# Adjusting the biaxial strain in the (11-20) plane to obtain a target volume per atom for MgCd2SeS2 (P3m1)

The question addressed here was at which biaxial strain in the (11-20) plane the volume per atom of MgCd2SeS2 (P3m1) would equal 26.09 Å³ to within 0.03 Å³. It was answered with MACE-MPA-0 calculations in MACE 0.3.16. The grid of settings comprised -2.4, -1.6, -0.8 and 0 % only.

The first run, at 0 %, gave 26.52 Å³.

The run so far had given a value that was too high. The next setting, -0.8 %, was taken on the side indicated because stretching a crystal usually gives it more volume. It yielded 26.31 Å³.

A linear estimate from the last two runs placed the target near -1.64 %, so the next run was made at -1.6 %, the closest available setting. It gave 26.10 Å³.

This agreed with the target of 26.09 Å³ within the tolerance, and no more runs were needed after three runs.